Picking out one of the films with (110) faces with a given ionisation energy

Which of these 12 films with (110) faces has an ionisation energy of 5.17 eV, give or take 0.09 eV? We go through them one by one, computing the ionisation energy with LAK in VASP. All crystal structures had been relaxed with PBEsol before these calculations were run. The earlier calculations give us the band gap of every candidate, as the table shows:

\begin{tabular}{lrrr}
\hline
candidate & crystal structure & film & band gap (eV) \\
\hline
NaC(110) & I4\_1/acd & 11.9 Å & 3.5 \\
TiO2(110) & I4\_1/amd & 6.7 Å & 2.7 \\
BeTe(110) & zinc blende & 6.0 Å & 1.7 \\
Pb3Te2Se(110) & I4/mmm & 12.7 Å & 1.4 \\
MgO(110) & rock salt & 7.4 Å & 2.4 \\
SiC(110) & zinc blende & 20.0 Å, H-capped & 2.4 \\
Pb2SeS(110) & P4/mmm & 12.0 Å & 1.5 \\
ZrSiO4(110) & I4\_1/amd & 9.4 Å & 4.8 \\
SiSn(110) & zinc blende & 6.4 Å, H-capped & 2.0 \\
Na2PS3(110) & C2/m & 16.7 Å & 3.5 \\
RbCl(110) & CsCl type & 16.5 Å & 5.2 \\
Si4SbN3O2(110) & – & 9 Å, Sb at the surface & 0.8 \\
\hline
\end{tabular}

So, going by earlier results for films with (110) faces, a larger band gap mostly means a higher ionisation energy, and that is how the candidate is chosen.

1. The first calculation is for RbCl(110), and the result is 5.87 eV.
2. We're above the target, so we pick NaC(110), whose band gap of 3.5 eV is smaller. That gives 5.23 eV.

So the search stops here, since this crystal is the one we were after, found after two runs.